# Looking for the right band gap among crystals of space group R-3m that contain chlorine

Out of 8 crystals of space group R-3m that contain chlorine, which one comes to a band gap of 6.8 eV, within 0.1 eV? We check the candidates one after another with HSE06 in VASP. The atomic positions and cell shapes come from an earlier relaxation with r2SCAN. The table below gives the mean atomic mass, which is known for all candidates:

| candidate | mean atomic mass (u) |
|---|---|
| Li5NCl2 | 15 |
| Rb2LiLuCl6 | 57 |
| Cs2LiLuCl6 | 66 |
| Li5Cl2F3 | 16 |
| Cs2LiScCl6 | 53 |
| K2LiLuCl6 | 47 |
| RbKInCuCl6 | 52 |
| K3NaFeCl6 | 37 |

Among crystals of space group R-3m that contain chlorine, a higher mean atomic mass has mostly gone together with a larger band gap in earlier results. That helps decide which candidate to try.

Our first calculation, for Li5NCl2, gives 3.2 eV.

The result is below the target, so we turn to a crystal with a higher mean atomic mass, namely K2LiLuCl6 (47 u), which gives 6.4 eV.

The last two results, joined by a straight line, reach the target at a mean atomic mass of about 51 u. Among the remaining crystals, RbKInCuCl6 is nearest with 52 u, giving 1.2 eV.

Contrary to the rule of thumb, RbKInCuCl6 takes us further from the target. The mean atomic mass is clearly not the whole story, but the search continues. Since the value falls short, we look for a higher mean atomic mass and choose Cs2LiLuCl6, with 66 u. Its result is 6.8 eV.

So this is the crystal we set out to find, and it took four runs to get there.